### The minimum direct gap of crystals with the wurtzite structure and the choice of a candidate

This search covers 8 crystals with the wurtzite structure. The target is a minimum direct gap of 4.1 eV, within 0.1 eV, calculated with SCAN in GPAW 26.7.0 for one candidate at a time. Before these calculations, the structures were relaxed with PBEsol, which is not the method used here.

The table below gives the known mean atomic mass of every candidate.

<table>
<tr><th>candidate</th><th>mean atomic mass (u)</th></tr>
<tr><td>MgO</td><td>20.2</td></tr>
<tr><td>ZnTe</td><td>96.5</td></tr>
<tr><td>ZnSe</td><td>72.2</td></tr>
<tr><td>SiC</td><td>20.0</td></tr>
<tr><td>SnC</td><td>65.4</td></tr>
<tr><td>ZnO</td><td>40.7</td></tr>
<tr><td>BN</td><td>12.4</td></tr>
<tr><td>ZnS</td><td>48.7</td></tr>
</table>

Among crystals with the wurtzite structure, a higher mean atomic mass has in earlier results mostly gone with a smaller minimum direct gap. The search makes use of this.

The first candidate is ZnO, whose minimum direct gap comes out as 1.2 eV. Since the result is too low, BN is chosen next for its lower mean atomic mass of 12.4 u. The result is 9.0 eV. A linear estimate places the target at a mean atomic mass of about 30.2 u. Among the remaining candidates, MgO is nearest with 20.2 u, and its result is 4.1 eV. This lies within the tolerance of the target, and the crystal is the one looked for. The search ends after three runs.